## VSnSe2S2 (P3m1): the biaxial strain in the (0001) plane needed for a wanted mean nearest-neighbour distance

I search for the biaxial strain in the (0001) plane that brings the mean nearest-neighbour distance of VSnSe2S2 (P3m1) to 2.5080 Å ± 0.0010 Å, calculating with r2SCAN+D3(BJ) in VASP. Runs are available at -1.6, -0.8, 0, +0.8 and +1.6 % and at no other settings.

My first run is at −0.8 %. It gives 2.5112 Å. My current result is too high, and stretching a crystal usually moves its atoms apart. I therefore chose −1.6 % and obtained 2.5045 Å. The search ends without a match. Results for −1.6 % and −0.8 %, adjacent settings, fall on either side of 2.5080 Å, and both are outside the tolerance. −0.8 % comes closest at 2.5112 Å. Interpolating linearly between them, I estimate the target setting at about −1.18 %.